Let's find the biaxial strain in the (100) plane at which the in-plane stress of CsBaSb4 (Pm) hits -0.36 GPa, within 0.03 GPa. We use UPET 0.3.1 with PET-OMat-S for each run. Keep in mind that runs are possible only at -1, -0.5, +0.5 and +1 %, and at no other setting.

First we try +1 %. The result is 0.27 GPa.

Here the physics tells us where to go: more stretching needs more tensile stress. Our value is too high, so we step to -0.5 % and get -0.17 GPa.

From the last two runs, a linear estimate says about -1.15 %. We go to -1 %, as close as we can get, and the result is -0.35 GPa.

That is within the tolerance, and the search stops after three runs.